At what biaxial strain in the (0001) plane does the maximum atomic spin moment of Ba2TiVS6 (P-3m1) come to 0.65 μB, within 0.01 μB? Calculations with r2SCAN in VASP provide the answer. The geometry of each crystal comes from a prior relaxation with PBE. I could run the calculations only at the following settings: -2, -1, 0, +1 and +2 %.

The starting point was 0 %, where the value came out as 0.57 μB. The result lay below the target, and with only one run the direction was unclear. A run at +2 % gave 0.55 μB. Reversing direction, I calculated at -1 % and obtained 0.60 μB. The direction was correct, the distance not. At -2 %, further along, the result was 0.65 μB. With this value inside the tolerance, I ended the search, having made four runs.